This search asks which of 10 crystals of two elements reaches a maximum zone-centre phonon frequency without LO shift of 333.39 cm⁻¹, within 20.00 cm⁻¹. The maximum zone-centre phonon frequency without LO shift is computed for a single candidate at each step, with WC in Quantum ESPRESSO. Here is the volume per atom of each candidate, as found in earlier calculations.

| candidate | structure | volume per atom (Å³) |
|---|---|---|
| CsCl | rock salt | 41.3 |
| InSb | wurtzite | 34.5 |
| NaP3 | R-3m | 30.8 |
| NaN3 | R-3m | 14.9 |
| TaPd3 | Cu3Au type | 15.2 |
| NaAs3 | R-3m | 33.3 |
| NbC | rock salt | 11.1 |
| BaSn3 | Cu3Au type | 29.2 |
| Al3Rh | Cu3Au type | 14.2 |
| HgO | zinc blende | 17.7 |

We let earlier results for crystals of two elements guide the choice. In those, the ones with a larger volume per atom mostly have a lower maximum zone-centre phonon frequency without LO shift. Our first calculation is for NaP3, and it gives a maximum zone-centre phonon frequency without LO shift of 739.14 cm⁻¹. That is too high, so the next candidate should have a larger volume per atom: InSb, with 34.5 Å³. It gives 175.10 cm⁻¹. From a straight line through the last two points, the target should sit at a volume per atom of about 33.5 Å³. NaAs3, at 33.3 Å³, is the closest one left and gives 338.31 cm⁻¹. That meets the target of 333.39 cm⁻¹, and this crystal is the one we were after.